SiO2 (P3_221): band gap against shear strain between [0001] and [11-20]

Which shear strain between [0001] and [11-20] gives SiO2 (P3_221) a band gap of 6.49 eV, within 0.01 eV? This is found by calculation, with r2SCAN in VASP. The choice is restricted to 0, +1.5, +3 and +4.5 %.

At 0 %, the first calculation gives 6.59 eV.
The first run used the setting at one end of the range, and its value was too high. Only settings on one side remain, so +1.5 % is next. It gives 6.58 eV.
Still short of the target, so the search continues in the same direction to +4.5 %, giving 6.49 eV.
That is within the tolerance, so the search ends here.